Using PBE in VASP, we look for the thickness of a film with (110) faces at which the density of states near the Fermi level of Mo (bcc) equals 1.03 states/eV per atom to within 0.01 states/eV per atom. The choice is limited to 6.7, 11.2, 15.6 and 20.1 Å. Runs at other settings are not possible.

A first run at 11.2 Å yields 0.84 states/eV per atom.

The value is below the target. With only one point we cannot tell the direction, so we try 20.1 Å next and get 0.78 states/eV per atom.

That step moved away from the target. The next run is at 6.7 Å, on the other side, and gives 1.03 states/eV per atom.

Since this is within the tolerance, we stop here.